At which biaxial strain in the (0001) plane does the Fermi velocity of Ru (hcp) come to 7.11 ×10⁵ m/s, within 0.01 ×10⁵ m/s? The question was answered with LDA calculations carried out in Elk. The calculations start from structures that had already been relaxed with PBEsol. Runs are available at -1, -0.5, 0, +0.5 and +1 % and at no other settings, which means the setting in question can only be one of these.

The initial run is made at 0 % and gives 7.05 ×10⁵ m/s. This is too low, and since one run alone does not show which way to go, a second run is made at -1 %, giving 7.16 ×10⁵ m/s.

A linear estimate from the last two results places the target near -0.55 %. The closest setting available is -0.5 %, where the value is 7.11 ×10⁵ m/s. This satisfies the tolerance, and the search is complete.